For MnCO3 (R-3c), the biaxial strain in the (0001) plane is changed until the band gap is 2.351 eV, within 0.006 eV. All runs are done with PBE in GPAW 26.7.0. Only the values -3, -2, -1 and 0 % can be sampled in the calculations.

At 0 %, the first run gives 2.369 eV. Run one used the outermost setting, and the value came out too high. The remaining settings are all on one side. The search moved to -2 %. This run gave 2.316 eV. A linear estimate from the last two runs puts the target near -0.7 %. The closest setting is -1 %. It gives 2.341 eV. The search stops here with no result within the tolerance. The neighbouring settings -1 % and 0 % bracket the target of 2.351 eV. The closer one is -1 %, at 2.341 eV. A linear estimate between them puts the target at about -0.6 %.